## Mean nearest-neighbour distance of YIn3 (Cu3Au type) as a function of biaxial strain in the (001) plane

The question considered here is at which biaxial strain in the (001) plane the mean nearest-neighbour distance of YIn3 (Cu3Au type) reaches 3.234 Å, to within 0.001 Å. It is answered by calculations with PBEsol in the unnamed plane-wave code. The available settings are restricted to 0, +0.5, +1 and +1.5 %, and no intermediate values can be computed.

A first calculation at 0 % yields 3.228 Å. The value obtained so far is too low. Since stretching a crystal usually moves its atoms apart, the next run is made at +0.5 %, which gives 3.231 Å. A straight line through the last two runs reaches the target at about +1.00 %. The nearest available setting is +1 %, which gives 3.234 Å. It agrees with the target of 3.234 Å within the tolerance, which concludes the search.